The search covers 14 crystals that contain cobalt. Target: a volume per atom of 12.1 Å³, within 0.3 Å³. Each candidate is calculated in turn, with WC in Quantum ESPRESSO 7.5. The mean atomic mass of all candidates is already at hand:

| candidate | structure | mean atomic mass (u) |
|---|---|---|
| CoMo2 | fluorite | 83.61 |
| AlCo | CsCl type | 42.96 |
| CoPt | CsCl type | 127.01 |
| CoSi2 | fluorite | 38.37 |
| FeCoB2 | P2_1/m | 34.10 |
| HfCo2Si2 | I4/mmm | 70.51 |
| CoO | R-3m | 37.47 |
| Al2Co | antifluorite | 37.63 |
| CoTc | P4/mmm | 77.97 |
| CoTc3 | Cu3Au type | 87.48 |
| CoSi | P2_13 | 43.51 |
| TiCoSb | half-Heusler | 76.19 |
| FeCoRuSi | F-43m | 60.98 |
| Co2CuAg | P-6m2 | 72.32 |

For crystals that contain cobalt, mean atomic mass and volume per atom tend to rise together. Earlier results show a higher mean atomic mass mostly paired with a larger volume per atom. This steers the choice.

First up: FeCoB2, with a calculated volume per atom of 7.7 Å³. That is too low. The next candidate has a higher mean atomic mass: CoTc3, at 87.48 u. It gives 13.1 Å³. A straight line through the last two results puts the target at a mean atomic mass of about 77.59 u. Of the remaining candidates, CoTc comes nearest, at 77.97 u. It gives 12.0 Å³. This is the crystal sought. The search ends.